Volume per atom of MgZnO2 (R3m) against pressure, aiming for a target value

For MgZnO2 (R3m), at which pressure does the volume per atom come to 11.40 Å³ within 0.03 Å³? This is settled by rigid-ion Morse calculations in LAMMPS. Runs can only be done at 0, 2, 4, 6 and 8 GPa. Nothing in between is available.

The first run, at 4 GPa, gives 11.56 Å³. Because pressure lowers the volume per atom, and the current value is too high, 8 GPa is the setting to try next. It gives 11.28 Å³. On a straight line through the last two results, the target would lie at about 6.3 GPa. The nearest setting to hand is 6 GPa. It gives 11.41 Å³. This meets the target of 11.40 Å³ to within the tolerance, and the search ends.